The aim was to find the biaxial strain in the (001) plane at which the maximum zone-centre phonon frequency without LO shift of Pb3SeS2 (I4/mmm) reached 178.1 cm⁻¹, within 0.6 cm⁻¹. This was done with PET-OMat-S calculations in UPET 0.3.1. Only the settings -1, -0.5, 0, +0.5 and +1 % were available for the runs.

Starting at 0 %, the first result was 175.7 cm⁻¹. The value was too low. Since one run alone did not show which way to go, a second run followed at +1 %, giving 180.5 cm⁻¹.

Drawing a straight line through the last two results placed the target near +0.50 %. The closest setting available was +0.5 %, and it gave 178.1 cm⁻¹. This met the target within the tolerance, which concluded the search.